For SiGe (P3m1), the biaxial strain in the (0001) plane is sought at which the density equals 3.925 g/cm³ within 0.007 g/cm³. The search uses Tersoff as implemented in LAMMPS 22 Jul 2025. Runs may be carried out at -0.75, 0, +0.75 and +1.5 %, and at no other settings.

The first run, at -0.75 %, gives 3.976 g/cm³.
It is known that stretching a crystal usually lowers its density. With the present value too high, the search therefore moves to +0.75 %, which returns 3.884 g/cm³.
On a linear estimate from the two most recent runs, the target lies near +0.08 %. A run at 0 %, the nearest available setting, gives 3.930 g/cm³.
The target is reached to within tolerance, and the search ends.

All runs discussed in this section are collected in the table below, in chronological order.

| strain (%) | density (g/cm³) |
|---|---|
| -0.75 | 3.976 |
| 0.75 | 3.884 |
| 0 | 3.930 |